This study identifies, by calculation, the biaxial strain in the (10-10) plane required for the volume per atom of HfRhGe (P-62m) to equal 17.115 Å³ within 0.050 Å³. All runs use PET-OMat-S as implemented in UPET. Runs are available exclusively at -3, -1.5, 0, +1.5 and +3 %, and no intermediate settings were examined.

An initial run at 0 % yields 16.596 Å³. The present value is too low. Because stretching a crystal usually gives it more volume, the appropriate next setting is +1.5 %, and this yields 16.856 Å³. A linear estimate from the two latest runs gives approximately +3.0 %. Running at the nearest available setting, +3 %, yields 17.117 Å³. This value meets the target within the tolerance, and no further calculations are required.